## Finding the biaxial strain in the (001) plane that gives HfN (rock salt) a chosen Fermi velocity

The question here is at which biaxial strain in the (001) plane the Fermi velocity of HfN (rock salt) reaches 10.701 ×10⁵ m/s, to within 0.009 ×10⁵ m/s. We answer it with PBE calculations in VASP 6.6.1. Only a fixed set of settings is available for the runs, namely -2.4, -1.6, -0.8 and 0 %.

Our first calculation is at -2.4 %. The result is 10.879 ×10⁵ m/s. We started at the edge of the range of settings. That result was too high, which left only the settings on one side as candidates. Of these, -1.6 % came next, with a result of 10.823 ×10⁵ m/s.

A straight line through the last two runs reaches the target at about +0.14 %. The nearest available setting is 0 %, which gives 10.699 ×10⁵ m/s. This meets the target within the tolerance, and the search stops here. All together, three runs were made.

The table below lists every run described above, in the order in which it was made.

| strain (%) | mean Fermi velocity (×10⁵ m/s) |
|---|---|
| -2.4 | 10.879 |
| -1.6 | 10.823 |
| 0 | 10.699 |